We want to find the strain along [11-20] under uniaxial stress that brings the volume per atom of SnS2 (P6_3mc) to 22.84 Å³, with a tolerance of 0.02 Å³, using rev-vdW-DF2 calculations in VASP. We are restricted to the settings -2, -1, 0, +1 and +2 %, and no other runs can be performed.

Our first run is made at −1 %, and it gives 22.97 Å³.

At this stage the value is too high. It is known that stretching a crystal usually gives it more volume, and so the setting −2 % should bring the value closer to the target. The run gives 22.85 Å³.

This meets the target: at −2 % the value is 22.85 Å³, after two runs in all.